# Finding the strain along [001] under uniaxial stress that gives SiGe5N8 (Pm) the right transverse strain

This search looks for the strain along [001] under uniaxial stress that brings the transverse strain of SiGe5N8 (Pm) to -0.7 %, to within 0.1 %, using MACE-MPA-0 in MACE 0.3.16. Runs are available at -2, -1, +1 and +2 % and at no other settings.

At -2 %, the opening run comes out at 0.7 %. So far the result is too high. Physics offers a guide here: a crystal that is stretched in one direction usually shrinks across it. Following that hint, the next run uses +1 % and yields -0.4 %. A linear estimate from the last two runs points to roughly +1.8 %, so the next run uses the nearest available setting, +2 %, and yields -0.7 %. That falls inside the tolerance, which brings the search to a close.